# Finding the share of Zn replaced by Mg at which Zn5CdO6 (R3) reaches a target formation energy

Calculations with PBEsol in GPAW 26.7.0 determine at which share of Zn replaced by Mg the formation energy of Zn5CdO6 (R3) reaches −1.78 eV/atom within 0.08 eV/atom. Computations were restricted to 0, 20, 60, 80 and 100 %.

The calculation at 100 % comes first and gives −2.37 eV/atom.

The first run, at the limit of the available settings, gave too low a value. Only the settings on one side are left, and 80 % is tried next: −2.17 eV/atom.

A linear estimate from the last two runs puts the target at about 41 %. The nearest setting available is 60 %, which gives −1.97 eV/atom.

Continuing in the same direction to 0 % gives −1.38 eV/atom, as the last step was not large enough.

The results at 0 % and 60 % bracket the target. A run at 20 %, between the two, gives −1.58 eV/atom.

The search ends without a match: 20 % and 60 % are adjacent settings whose results bracket −1.78 eV/atom, but both lie outside the tolerance. 60 % comes closest, at −1.97 eV/atom, and a straight line between the two results meets the target near 41 %.